At which share of As replaced by P does the lattice parameter a of Al2InAs3 (P3m1) reach 4.05 Å, within 0.01 Å? Calculations with PBEsol in GPAW answer this. Only 0, 33.3, 50, 83.3 and 100 % are possible as settings for the runs.

The first setting is 50 %, and it gives 4.02 Å.

That is too low. One run does not show which way to go, so a second run is made at 0 %. It gives 4.10 Å.

Drawing a straight line through the last two results puts the target near 31 %. The next run is at 33.3 %, the nearest setting available, and gives 4.05 Å.

This result is close enough to the target, so no further run is needed.